## Solution: picking one of the films with (110) faces with a set ionisation energy

From 14 films with (110) faces, find one with an ionisation energy of 4.7 eV, to within 0.1 eV. Candidates are calculated singly with PBE in Quantum ESPRESSO. From earlier calculations, the candidates have the band gaps shown in the table.

| candidate | crystal structure | film | band gap (eV) |
|---|---|---|---|
| SiGeO4(110) | C222_1 | 5.1 Å | 4.22 |
| Pb6Te2SeS3(110) | P2/m | 11.5 Å | 0.53 |
| Y2Si2O7(110) | – | 11 Å, O at the surface | 4.23 |
| Sc4InN5(110) | I4/mmm | 4.6 Å | 1.01 |
| Cs2TlFeF6(110) | Fm-3m | 6.6 Å | 1.67 |
| Mg3ZnO4(110) | P4/mmm | 10.7 Å | 2.39 |
| LiZnP(110) | half-Heusler | 14.2 Å | 1.14 |
| SnS(110) | Pnma | 9.5 Å | 0.94 |
| GaCuS2(110) | I-42d | 3.8 Å | 2.04 |
| AlCuSe2(110) | I-42d | 10.0 Å | 1.22 |
| GaSb(110) | zinc blende | 8.8 Å | 0.52 |
| In2AsP(110) | I-42d | 6.4 Å | 0.63 |
| NaCl(110) | rock salt | 18.1 Å | 4.32 |
| AlAs(110) | – | 12 Å, As at the surface | 1.03 |

For films with (110) faces, earlier results suggest that a larger band gap mostly comes with a higher ionisation energy. The candidates are picked with this in mind.

The search begins with GaCuS2(110), which gives 5.8 eV.

Too high. Next is In2AsP(110), chosen for its smaller band gap of 0.63 eV, and it gives 5.1 eV.

Above the target: a smaller band gap is needed, and GaSb(110), at 0.52 eV, gives 4.5 eV.

Below the target: a larger band gap is needed, and Pb6Te2SeS3(110), at 0.53 eV, gives 4.7 eV.

Here the crystal meets the target of 4.7 eV, and no further candidates need checking.